The question was at which biaxial strain in the (001) plane the minimum optical phonon frequency of TiH2 (I4/mmm) would reach 1044.3 cm⁻¹, within 3.0 cm⁻¹, and we answered it with r2SCAN calculations in VASP. Only the settings -1.6, -0.8, 0, +0.8 and +1.6 % are admissible for the calculations.

We opened with a run at 0 %. It returned 1081.0 cm⁻¹. Since the result was too high and one run said nothing about the direction, the next run went at -0.8 %. It came out at 1096.1 cm⁻¹. We drew a straight line through the last two points, which hit the target near +1.94 %. We ran at +1.6 %, the closest setting we had, and got 1044.6 cm⁻¹. That fell inside the tolerance, and we were done after three runs.